# Pressure as a control on the lattice parameter a of Al2Ru (I4/mmm)

Calculations with MACE-MPA-0 in MACE 0.3.16 are used to determine the pressure at which Al2Ru (I4/mmm) has a lattice parameter a of 3.1000 Å, to within 0.0030 Å. Calculations are available only at the following settings: 0, 4, 8 and 12 GPa.

A first calculation at 12 GPa gives a value of 3.0829 Å. The current value is too low, and the physics offers a clear guide here: pressure usually shortens the lattice parameters. Following this, the search turns to 8 GPa, where the value is 3.1008 Å. That result is close enough to the target, so no further runs are needed. In total the search took two runs.